This search looked among 8 crystals of space group I4/mmm that contain silver for one with a mean nearest-neighbour distance of 2.66 Å, within 0.02 Å. Candidates were calculated one after another using r2SCAN in the unnamed plane-wave code.

The mean atomic mass was available for all candidates before the search and is shown in the following table.

\begin{tabular}{lr}
\hline
candidate & mean atomic mass (u) \\
\hline
Ga4Ag3 & 86.07 \\
In4Ag & 113.43 \\
CuAg3 & 96.79 \\
LiAgS & 48.96 \\
Hf2Ag & 154.95 \\
BaAg2As2 & 100.58 \\
Ag3Sn4 & 114.06 \\
Ni4AgSn2Sb & 87.73 \\
\hline
\end{tabular}

The choice of the next candidate was guided by earlier results for crystals of space group I4/mmm that contain silver: in these, a higher mean atomic mass was mostly found together with a larger mean nearest-neighbour distance. First, Ni4AgSn2Sb was calculated, giving 2.56 Å. Since the value was too low, BaAg2As2 was calculated next, as its mean atomic mass of 100.58 u was higher. The result was 2.83 Å. The straight line through the two latest results met the target at a mean atomic mass of about 92.49 u, and CuAg3, at 96.79 u, was the nearest candidate left. It gave 2.82 Å. No crystal was found. Over three runs, the computed values, together with the search rule, narrowed the expected mean atomic mass to the range from 87.73 u to 96.79 u. No untried candidate lay in this range. The closest computed value was 2.56 Å, for Ni4AgSn2Sb.